Target volume per atom of Cd3PbTe2Se2 (Pm): scan over biaxial strain in the (010) plane

We searched for the biaxial strain in the (010) plane that brought the volume per atom of Cd3PbTe2Se2 (Pm) to 35.6 Å³, within 0.1 Å³, using SevenNet-l3i5 calculations in SevenNet 0.13.0. The available settings were -2.4, -1.6, -0.8 and 0 %, and no runs were made at other values.

The first run, at -1.6 %, gave 35.1 Å³. The result was too low, and it is known that stretching a crystal usually gives it more volume. The search therefore moved to 0 %, which gave 35.6 Å³. With this result inside the tolerance, the search was complete after two runs.